# Searching crystals of space group Fm-3m that contain chlorine for a target transverse speed of sound

The task is to find which of 11 crystals of space group Fm-3m that contain chlorine has a transverse speed of sound of 2.52 km/s, within 0.06 km/s. The transverse speed of sound is calculated for one candidate at a time, with PBE in GPAW.

For each candidate, the mean nearest-neighbour distance is known from previous calculations. The table collects these values.

| candidate | mean nearest-neighbour distance (Å) |
|---|---|
| Rb2WCl6 | 2.6568 |
| Li6NiCl8 | 2.5005 |
| Li6CdCl8 | 2.6131 |
| K2WCl6 | 2.6329 |
| Cs2TaCl6 | 2.7192 |
| Li6MnCl8 | 2.5593 |
| Cs2PbCl6 | 2.8475 |
| Cs2ReCl6 | 2.6817 |
| Na6CdCl8 | 2.7615 |
| Cs2MoCl6 | 2.6967 |
| Cs2SnCl6 | 2.7679 |

The candidates are crystals of space group Fm-3m that contain chlorine. For such crystals of space group Fm-3m that contain chlorine, earlier results link a larger mean nearest-neighbour distance with a lower transverse speed of sound in most cases. The choice relies on this link.

1. First candidate: Rb2WCl6. The calculation gives 1.23 km/s.
2. The result is below the target. So a crystal with a smaller mean nearest-neighbour distance comes next: Li6NiCl8, at 2.5005 Å. It yields 2.73 km/s.
3. The last two results define a straight line. It reaches the target at a mean nearest-neighbour distance of roughly 2.5224 Å. Li6MnCl8, at 2.5593 Å, is the nearest remaining crystal. It yields 2.70 km/s.
4. The result is above the target. So a crystal with a larger mean nearest-neighbour distance comes next: Li6CdCl8, at 2.6131 Å. It yields 2.49 km/s.

The match is found. The search ends here, after four runs.